Screening crystals that contain chlorine by density

Among 15 crystals that contain chlorine, I looked for one with a density of 6.47 g/cm³, within 0.20 g/cm³, calculating the density with LDA in SIESTA for one candidate at a time. Each candidate's mean atomic mass, known in advance, is given below:

| candidate | mean atomic mass (u) |
|---|---|
| CsCdCl3 (cubic perovskite) | 70 |
| Cu2ICl (P-4m2) | 72 |
| Rb2TeBr3Cl3 (Fmm2) | 72 |
| MgCrPCl (R3m) | 36 |
| TaAsCl (P-6m2) | 97 |
| NaZnHCl2 (Pmmm) | 32 |
| BaBiClO2 (Cmcm) | 83 |
| Mg4AsBr3Cl2 (P-62m) | 48 |
| CuCl2 (fluorite) | 45 |
| Sn2NCl (P-4m2) | 72 |
| BiClO (P4/nmm) | 87 |
| ZrTiN2Cl2 (Pmm2) | 40 |
| LiAgCl2 (R-3m) | 46 |
| PbClF (P4/nmm) | 87 |
| SiSbCl (P3m1) | 62 |

Earlier results for crystals that contain chlorine show that those with a higher mean atomic mass mostly have a higher density. I used this to guide the choice of candidates.

1. The search began with TaAsCl, which gave 8.62 g/cm³.
2. As the value was too high, I moved to Cu2ICl, whose mean atomic mass of 72 u is lower. It gave 5.48 g/cm³.
3. A straight line through the last two results puts the target at a mean atomic mass of about 80 u. Of the candidates left, BaBiClO2 comes nearest, at 83 u, and it gave 6.59 g/cm³.

The search can stop here, as this crystal matches the target value, 6.47 g/cm³.